Target minimum direct gap among crystals of space group I-4m2 that contain arsenic

Which of 8 crystals of space group I-4m2 that contain arsenic has a minimum direct gap of 1.63 eV within 0.01 eV is determined by HSE06@PBE calculations in GPAW, one candidate at a time. The underlying structures come from a prior relaxation with r2SCAN. Known values of the mean atomic mass for the candidates:

| candidate | mean atomic mass (u) |
|---|---|
| Al3As2P | 43.63 |
| Al3SbAs2 | 58.76 |
| Al2GaSbAs2 | 65.88 |
| AlGa2As3 | 65.20 |
| AlGa2SbAs2 | 73.01 |
| Al2InAs2P | 58.27 |
| B3AsP2 | 28.22 |
| Al2BAsP2 | 33.61 |

For crystals of space group I-4m2 that contain arsenic, earlier results show that a higher mean atomic mass mostly goes with a smaller minimum direct gap, and the choice of candidates follows this.

The minimum direct gap of Al2InAs2P, the first candidate, comes out as 1.99 eV.

Since the value exceeds the target, AlGa2SbAs2 follows, with a higher mean atomic mass (73.01 u) and a result of 0.96 eV.

A straight line through the last two points meets the target at a mean atomic mass of about 63.42 u, so AlGa2As3 (65.20 u) is next. It gives 1.63 eV.

This lies within tolerance, so this crystal is the one sought.